A crystal among crystals of three elements with the target shear modulus

Here is how I searched 11 crystals of three elements for a shear modulus of 74 GPa, to within 2 GPa. Each candidate was calculated separately with MACE-MPA-0+D3(BJ) in MACE. Here is the mean nearest-neighbour distance for each candidate, taken from earlier calculations:

```
candidate     structure  mean nearest-neighbour distance (Å)
Bi4Te3S3           P2/m                                2.875
TiNiSi     half-Heusler                                2.383
Sn5SeS9            P3m1                                2.585
Bi4Sb2Te9          C2/m                                3.062
Mo3SeS5              Cm                                2.422
Mg3H4O5           P-3m1                                1.346
Zn2BrN             Pnma                                2.067
Zr3HfO8            R-3m                                2.202
Mg3CdO4           P-43m                                2.012
Bi4Te3Se3            Pm                                2.902
In4As3P           P-43m                                2.602
```

Among crystals of three elements, a larger mean nearest-neighbour distance has mostly gone with a lower shear modulus in earlier results. I let that steer which candidate to try. The first crystal I calculated was Zr3HfO8, which gave 91 GPa. That was too high. I tried Sn5SeS9 next, with a mean nearest-neighbour distance of 2.585 Å, which is larger, and found 24 GPa. A straight line through the last two results puts the target at a mean nearest-neighbour distance of about 2.299 Å. Of the crystals left, TiNiSi comes nearest (2.383 Å), and it gave 75 GPa. That makes this the crystal I was after, matching 74 GPa closely enough.